Crystals that contain antimony: identification of a crystal with a specified effective hole mass

Calculations with WC in GPAW were performed for one candidate at a time, to identify which of 10 crystals that contain antimony has an effective hole mass of 0.717 mₑ within 0.080 mₑ. Prior to these calculations, the crystal structures were relaxed with PBE.

For each candidate, the band gap is available from earlier calculations and is given in the following table.

| candidate | structure | band gap (eV) |
|---|---|---|
| Al2InSbAs2 | Cm | 0.51 |
| Al8SbP7 | Cm | 0.48 |
| Li2NbSbO6 | R-3 | 2.63 |
| BiSbTe2Se | Cm | 0.33 |
| HgSbAsO6 | P312 | 0.46 |
| Ga8SbP7 | Cm | 0.37 |
| LuSbO4 | P2_12_12 | 1.45 |
| InTl2SbS4 | I-42m | 0.82 |
| AlGaBSb3 | C222_1 | 0.46 |
| KSbN2O8 | R-3 | 2.10 |

Earlier results for crystals that contain antimony show that those with a larger band gap mostly have a larger effective hole mass. This trend guided the choice of candidates. The search starts with Al8SbP7, which gives 0.321 mₑ. This is below the target, so a crystal with a larger band gap was chosen next: InTl2SbS4, whose band gap is 0.82 eV. It gives 0.604 mₑ. Since the value falls short of the target, LuSbO4 was taken next because of its larger band gap of 1.45 eV. The result is 1.587 mₑ. The search ended without a match. From the results obtained and the selection rule, the target crystal is expected to have a band gap between 0.82 eV and 1.45 eV, but none of the untried candidates falls in this interval. The closest value was obtained for InTl2SbS4, at 0.604 mₑ.